We seek, among 10 crystals of three elements, a crystal with a minimum direct gap of 6.52 eV to within 0.10 eV. Each candidate is calculated in turn with LDA, using VASP.

The volume per atom of each candidate is already known from earlier calculations and is listed in the following table.

```
candidate  structure  volume per atom (Å³)
MgSiO3           R-3                 8.614
KMgSb         P4/nmm                29.911
Al3InSb4       P-4m2                29.929
AlCuO2          R-3m                 9.656
Li2BiCl5        I4/m                22.662
TiOF2         P4/mmm                13.550
GaAlSb2        P-4m2                28.327
Sn3Se2S4        P3m1                22.698
SrAu2O4       I4_1/a                13.435
Al2GaN3       P6_3mc                10.545
```

Earlier results for crystals of three elements show that those with a larger volume per atom mostly have a smaller minimum direct gap. This guides the choice among the candidates.

The first candidate is GaAlSb2, whose minimum direct gap comes out as 0.52 eV. As the last result is too low, we move to MgSiO3, whose volume per atom is smaller at 8.614 Å³, and obtain 6.57 eV. With this value inside the tolerance, the crystal in question has been found.